Effect of biaxial strain in the (111) plane on the strain normal to the plane of Sr (bcc)

The biaxial strain in the (111) plane at which Sr (bcc) attains a strain normal to the plane of -0.39 %, within 0.04 %, is sought through calculations with r2SCAN in VASP 6.6.1. The runs are restricted to -1.5, -0.75, +0.75 and +1.5 %.

Run one, at -1.5 %, gives 0.36 %.

It is known that a crystal that is stretched in a plane usually gets thinner across it. As the value obtained so far is too high, -0.75 % is chosen next and yields 0.18 %.

A linear estimate places the target at about +1.63 %. The run at the nearest setting, +1.5 %, yields -0.37 %.

The target of -0.39 % is thus met within the tolerance.